Finding the strain along [0001] under uniaxial stress that gives TiVCN (R3m) a wanted density

At which strain along [0001] under uniaxial stress does the density of TiVCN (R3m) reach 5.695 g/cm³, within 0.007 g/cm³? This is answered with PBEsol calculations in VASP. Only the following settings can be run: -1.2, 0, +1.2 and +2.4 %.

The first run, at 0 %, gives 5.709 g/cm³.

So far the result is too high. From physics we know that stretching a crystal usually lowers its density. Following that, the next run is at +1.2 %, which gives 5.672 g/cm³. The best that the available settings offer is 0 %, with 5.709 g/cm³, and that is still outside the tolerance. The target 5.695 g/cm³ lies between the results for the neighbouring settings 0 % and +1.2 %. A straight line through those two results crosses the target at about +0.5 %.